Search among point defects in crystals that contain tellurium for a target defect formation energy

This section searches 9 point defects in crystals that contain tellurium for a defect formation energy of 2.77 eV ± 0.08 eV. Calculations use PET-MAD-S 1.6+D3(BJ) in UPET, one candidate at a time.

Values of the maximum shift of a host atom, known from earlier calculations, are:

```
candidate,crystal structure,defect,max. shift of a host atom (Å)
Bi4Te3Se3,R3m,"Te vacancy (site 1 of 3), cell of 29 atoms",0.252
ZnTe,Imm2,"Te vacancy, −3% biaxial strain in the (110) plane, cell of 31 atoms",0.885
Bi3Sb3Te8Se,Cm,"Se-on-Te antisite (site 1 of 8), cell of 30 atoms",0.061
WTeS,P-3m1,"Te vacancy, −2.25% biaxial strain in the (0001) plane, cell of 23 atoms",0.050
Mo4Te3SeS4,Pm,"Te vacancy (site 3 of 3), cell of 23 atoms",0.112
Ga4Te2SeS,P3m1,"Ga-on-Te antisite (site 1 of 2), cell of 32 atoms",0.318
Mo4Te3S5,Cm,"S vacancy (site 5 of 5), cell of 23 atoms",0.190
Bi2Sb2Te5S,Cm,"Sb interstitial, cell of 31 atoms",0.295
Ga2TeSe,P3m1,"Se vacancy (site 3 of 4), cell of 47 atoms",0.476
```

Among point defects in crystals that contain tellurium, a larger maximum shift of a host atom has mostly gone with a higher defect formation energy in earlier results, and the search uses this.

The first candidate is the Sb interstitial in Bi2Sb2Te5S. Its defect formation energy is 1.64 eV.

The result falls short of the target. The next choice, the Se vacancy in Ga2TeSe, has a larger maximum shift of a host atom of 0.476 Å and gives 3.61 eV.

Fitting a straight line to the last two points gives a maximum shift of a host atom of about 0.399 Å. The Ga-on-Te antisite in Ga4Te2SeS, at 0.318 Å, is the nearest match left. It yields 2.82 eV.

With 2.82 eV, the Ga-on-Te antisite in Ga4Te2SeS meets the target of 2.77 eV after three runs.